Which of 13 films with (101) faces attains an ionisation energy of 4.4 eV, within a tolerance of 0.1 eV? Candidates are calculated in turn, at the PBEsol level in the unnamed code.

For each candidate the band gap has been computed before, and the results are set out here.

```
candidate       crystal structure             film  band gap (eV)
HfO2(101)                P4_2/nmc           11.7 Å          4.175
BaAlGeF(101)               P4/nmm            3.9 Å          0.672
BeO(101)                 P4_2/mnm           11.6 Å          5.607
NaMgAs(101)                P4/nmm           11.2 Å          0.508
SrCu2S2(101)               I4/mmm           10.7 Å          0.692
CaWO4(101)                 I4_1/a            4.7 Å          5.035
GdNbO4(101)                I4_1/a            9.4 Å          2.884
SrAlGaS4(101)              P4/nbm            9.2 Å          2.435
ScVO4(101)                 I4_1/a            4.4 Å          3.228
Si2Sn(101)               I4_1/amd  8.0 Å, H-capped          0.696
TeO2(101)                P4_12_12            4.1 Å          2.169
SrAlGaSe4(101)             P4/nbm            9.6 Å          1.911
SrB2C2(101)                I4/mcm            8.9 Å          0.333
```

The choice is guided by earlier results for films with (101) faces, in which the ionisation energy is mostly higher where the band gap is larger. First in line is ScVO4(101), with a calculated ionisation energy of 7.4 eV. The value lies above the target, and SrB2C2(101), whose band gap of 0.333 eV is smaller, is tried next. The result is 3.6 eV. On a linear estimate from the last two results, the target corresponds to a band gap of roughly 0.942 eV. The closest remaining candidate is Si2Sn(101), at 0.696 eV, which yields 4.4 eV. The target of 4.4 eV is matched to within the tolerance, and the search among the crystals stops here.